Searching films that contain mercury for a wanted electron affinity

This search goes through 9 films that contain mercury to find an electron affinity of 4.24 eV, within 0.03 eV. We calculate the electron affinity with HSE06 in VASP 6.6.1 for one crystal at a time. A relaxation with PBE precedes these calculations and supplies the structures. The following table collects the band gap of the candidates, as earlier calculations give it.

| candidate | crystal structure | film | band gap (eV) |
|---|---|---|---|
| ZnHgTeSe(11-20) | R3m | 8.8 Å | 1.756 |
| HgS(10-10) | P6_3mc | 3.7 Å | 1.452 |
| CdHgSeS(11-20) | R3m | 8.6 Å | 1.823 |
| TiHgN2(11-20) | P3m1 | 6.9 Å | 2.396 |
| CdHg2Te2S(11-20) | P3m1 | 9.1 Å | 1.561 |
| ZnHg2SeS2(11-20) | P3m1 | 8.3 Å | 1.805 |
| HgTe(110) | zinc blende | 14.1 Å | 0.769 |
| CdHgS2(11-20) | R3m | 6.3 Å | 2.167 |
| Cu2HgI4(101) | I-42m | 5.6 Å | 2.351 |

Earlier results for films that contain mercury guide the search. In these crystals, the electron affinity is mostly smaller when the band gap is larger.

A first calculation for HgS(10-10) yields 4.57 eV.

A larger band gap should bring the value down, so we try ZnHg2SeS2(11-20) (1.805 eV) and find 4.42 eV.

A linear estimate from the last two results points to a band gap near 2.229 eV. The closest remaining candidate is CdHgS2(11-20) (2.167 eV), which yields 4.18 eV.

The value falls short, so the search moves to a smaller band gap. CdHgSeS(11-20), at 1.823 eV, returns 4.41 eV.

The results collected so far and the rule behind the search point to a band gap between 1.823 eV and 2.167 eV. The untried candidates do not reach into this window, so the search closes without a find. Of the crystals computed, CdHgS2(11-20) comes closest, with 4.18 eV.